### Worked example: which of the crystals that contain lead has the wanted Debye temperature

There are 10 candidates, all of them crystals that contain lead. We want one with a Debye temperature of 371.27 K, accurate to 8.00 K. The calculations use HSE06, run in the unnamed code. Earlier calculations provide one number per candidate, the volume per atom. The table shows them.

```
candidate,structure,volume per atom (Å³)
CdPb3Se4,Pm-3m,27.88
CdPbSe2,P4/mmm,26.28
PdPb,NiAs type,21.88
FeCo2Pb,Heusler,14.41
CdPb3S4,Pm-3m,25.11
PbS,rock salt,26.58
Cd3PbS4,Pm-3m,21.87
PtPb,NiAs type,22.02
CdPbS2,C2/m,23.46
SrPbO3,cubic perovskite,14.96
```

Among crystals that contain lead, a larger volume per atom mostly goes with a lower Debye temperature. This is known from earlier results. It helps us choose the next candidate. Step 1: calculate CdPb3S4. The result is 238.92 K. The result falls short of the target. The next candidate should have a smaller volume per atom. We take SrPbO3, whose volume per atom is 14.96 Å³, and obtain 411.33 K. Too high. Next comes Cd3PbS4, with a larger volume per atom of 21.87 Å³. It yields 273.81 K. The results so far, together with the rule that guided the search, place the wanted crystal at a volume per atom between 14.96 Å³ and 21.87 Å³. None of the untried candidates has a volume per atom in that range. The closest result was that of SrPbO3, at 411.33 K. The search therefore ends here without a match.